Among 9 crystals of four elements, one with a density of states near the Fermi level of 0.399 states/eV per atom within 0.020 states/eV per atom is sought. HSE12 calculations in the unnamed code, one candidate at a time. The structures used had been relaxed with r2SCAN. Known mean atomic mass of each candidate:

| candidate | structure | mean atomic mass (u) |
|---|---|---|
| ZnGaCuIr | I-4m2 | 97.72 |
| ZrHf2TaN4 | P3m1 | 85.65 |
| AlGa3PN3 | P3m1 | 38.64 |
| AlIn3PN3 | P3m1 | 55.55 |
| TaMoCN | Pmm2 | 75.73 |
| TaNbRu3W | P4mm | 126.82 |
| HfTaNbRu3 | P4mm | 125.93 |
| ZrHf2WN4 | P3m1 | 86.01 |
| ZrHf2VN4 | P3m1 | 69.40 |

In earlier results for crystals of four elements, mean atomic masses and densities of states near the Fermi level mostly rise together: a higher mean atomic mass usually means a higher density of states near the Fermi level. This guides the choice. Starting with ZrHf2WN4: density of states near the Fermi level 0.160 states/eV per atom. Since the result falls short, the next pick has a higher mean atomic mass: HfTaNbRu3 at 125.93 u, yielding 0.655 states/eV per atom. The last two results, joined linearly, point to a mean atomic mass of about 105.28 u. Of those left, ZnGaCuIr is closest (97.72 u). Result 0.216 states/eV per atom. After three runs, the search stops without a result. Its rule and the values found so far call for a mean atomic mass between 97.72 u and 125.93 u, and no candidate left to try lies in that range. The closest value, 0.216 states/eV per atom, belongs to ZnGaCuIr.